For BaO2 (I4/mmm), a band gap of 2.442 eV is wanted, with a tolerance of 0.020 eV. The thickness of a film with (001) faces is changed from run to run, and the band gap is calculated each time with PBEsol in VASP. Runs are restricted to a fixed set of settings, namely 3.4, 6.9, 10.3 and 13.7 Å.

A value of 2.158 eV is found in the first run, which is made at 10.3 Å. The result is too low, but with only one run it is not known which way the setting should be changed. A second run is therefore made at 6.9 Å, and 2.261 eV is obtained. The target has not yet been reached, although the last step went the right way. A run further on, at 3.4 Å, gives 2.445 eV. This is within the tolerance, so the search is complete.